**The lattice parameter a of Pd (fcc) as a function of pressure: locating the target**

For Pd (fcc), we are looking for the pressure that gives a lattice parameter a of 3.9325 Å within 0.0020 Å. Each run is a PET-OMat-S calculation in UPET. We can carry out the calculations at 0, 1.5, 3 and 6 GPa, and at no other settings.

Starting from 0 GPa, we get 3.9432 Å. So far the result is too high. Since pressure usually shortens the lattice parameters, we moved to 3 GPa next, and that gave 3.9196 Å. A linear estimate from the last two runs points to about 1.4 GPa. The nearest available setting is 1.5 GPa, and it gives 3.9312 Å. This is close enough to the target of 3.9325 Å, and we stop after three runs.

All runs from this round are collected below, oldest first.

```
pressure (GPa)   a (Å)
0               3.9432
3               3.9196
1.5             3.9312
```